## Search over volume per atom for a target pressure in Sc (fcc)

At which volume per atom does the pressure of Sc (fcc) come to -0.8 GPa, within 0.4 GPa? This is determined by calculations with revPBE in the unnamed code. Calculations are restricted to the settings 22.467, 23.489, 24.51, 24.869, 25.195, 25.531, 26.552, 27.574 and 28.595 Å³.

At 25.531 Å³, the first calculation yields 0.0 GPa. Status: the value is too high. It is known that a smaller volume means a higher pressure. Setting 28.595 Å³ lies on the side this indicates, and its result is -4.6 GPa. A straight line through the two latest points meets the target near 26.06 Å³, so 26.552 Å³ is chosen. Result: -1.8 GPa. No available setting meets the target. Settings 25.531 Å³ and 26.552 Å³ are adjacent and bracket -0.8 GPa, yet both miss it by more than the tolerance. Closest result: 25.531 Å³, with 0.0 GPa. A straight line between the two results crosses the target near 25.98 Å³.